Using UPET with PET-OMat-S, 10 crystals that contain caesium are screened one at a time for a volume per atom of 21.1 Å³, within 0.8 Å³. Known values of mean atomic mass for all candidates are given in the following table.

```
candidate             structure  mean atomic mass (u)
Cs2SiF6                   Fm-3m                 45.32
CsGa3                     I-4m2                 85.52
Cs2InBiBr4Cl2            I4/mmm                 98.01
CsNaGeAs2                  Ima2                 75.67
Cs3KAg2Bi2                   Pm                133.94
CsH                   CsCl type                 66.96
CsBe4P3                  P4/mmm                 32.74
Cs3K3ZnSe4               P6_3mc                 81.57
CsBa2PCl2                 P-6m2                 84.91
CsSnF3         cubic perovskite                 61.72
```

As earlier results for crystals that contain caesium show, a higher mean atomic mass usually means a larger volume per atom. Candidates are chosen with this in mind.

A first calculation for CsNaGeAs2 returns 35.8 Å³. The value is above target. A lower mean atomic mass should help, so CsBe4P3 (mean atomic mass 32.74 u) was run next and gives 17.2 Å³. From the last two results, a linear estimate calls for a mean atomic mass of roughly 41.74 u. Next is Cs2SiF6, with 45.32 u, returning 20.6 Å³. Since this crystal fits, the search stops after three runs.